# Matching a wanted minimum optical phonon frequency within crystals of space group C2

Question: which of 12 crystals of space group C2 has a minimum optical phonon frequency of 69.3 cm⁻¹, within 4.0 cm⁻¹? The minimum optical phonon frequency is calculated one candidate at a time with PET-MAD-S 1.6 in UPET 0.3.1. Known mean atomic mass of each candidate:

| candidate | mean atomic mass (u) |
|---|---|
| B5Sb2AsN2 | 40.05 |
| Zr3Ge3N8 | 43.12 |
| Si2Ge3SnN8 | 36.06 |
| Si5Ge6Sn | 57.91 |
| Cd2Sn2AsP3 | 78.76 |
| Al2AsP | 39.96 |
| Cd2Sn2Sb3P | 107.31 |
| Ga4N3F3 | 37.79 |
| In5Sb2AsN2 | 92.06 |
| TiMoBi2O8 | 57.48 |
| In5As2P3 | 81.69 |
| Li2In2SeS3 | 52.33 |

Among crystals of space group C2, a higher mean atomic mass has mostly gone with a lower minimum optical phonon frequency in earlier results. The search uses this to pick candidates.

The search starts at Ga4N3F3, which gives a minimum optical phonon frequency of 137.6 cm⁻¹. Too high. In5As2P3, whose mean atomic mass is 81.69 u, is higher in mean atomic mass and gives 67.5 cm⁻¹. This crystal meets the target within the tolerance. The search stops here.